The biaxial strain in the (001) plane is sought at which the volume per atom of Hf4C3N (Pm-3m) comes to 12.419 Å³, to within 0.020 Å³. Runs use CHGNet 0.3.0 with the chgnet package. The answer is limited to the computed settings, which are 0, +0.8, +1.6 and +2.4 %.

The search begins at 0 % with a result of 12.321 Å³. The value so far is too low. Since stretching a crystal usually gives it more volume, the next run uses +0.8 %, which gives 12.411 Å³. This is within the tolerance of the target, and the search ends after two runs.